## Search over biaxial strain in the (110) plane for a given volume per atom in FeNi (P4/mmm)

PBEsol calculations in the unnamed code are used to find at which biaxial strain in the (110) plane the volume per atom of FeNi (P4/mmm) equals 10.944 Å³, within 0.010 Å³. Calculations can be carried out only at the following settings: 0, +1, +2 and +3 %.

The search starts at +1 %, which gives 10.828 Å³. It is known that stretching a crystal usually gives it more volume. With the current value too low, the search moves to +2 %, and the run returns 10.892 Å³. From a linear estimate through the last two runs, the target lies near +2.8 %. The run at +3 %, the closest available, gives 10.950 Å³. This is within the tolerance of the target, and the search ends.

All runs described above are listed below in the order in which they were made.

| strain (%) | volume per atom (Å³) |
|---|---|
| 1 | 10.828 |
| 2 | 10.892 |
| 3 | 10.950 |